For AlCo6Mo (P-6m2), the biaxial strain in the (11-20) plane is varied until the in-plane stress lies within 0.4 GPa of 2.1 GPa. The in-plane stress at each setting is calculated with SevenNet-l3i5 in SevenNet 0.13.0. Runs are available only at -1.6, -0.8, +0.8 and +1.6 %.

At -0.8 %, the starting point, the result is -2.1 GPa. The result so far is too low. Since more stretching needs more tensile stress, the next run uses +1.6 %, which gives 4.5 GPa. The last two results, joined by a straight line, point to about +0.73 %. We run the nearest available setting, +0.8 %, and obtain 2.2 GPa. The value falls inside the tolerance, and the search ends here.